Finding the strain along [0001] under uniaxial stress that gives ScAlIn2O6 (R3) the wanted density

For ScAlIn2O6 (R3), the density should come to 5.876 g/cm³, within 0.005 g/cm³, and the task is to find the strain along [0001] under uniaxial stress that does this. Calculations are made with PBEsol in VASP 6.6.1. The calculations can be set up at -1, 0, +1 and +2 %, and at no other settings.

The run at +1 % comes out at 5.845 g/cm³. The value so far is too low. Since stretching a crystal usually lowers its density, the next run moves to 0 %, which gives 5.876 g/cm³. The result is within the tolerance, so no further runs are needed. The search took two runs in total.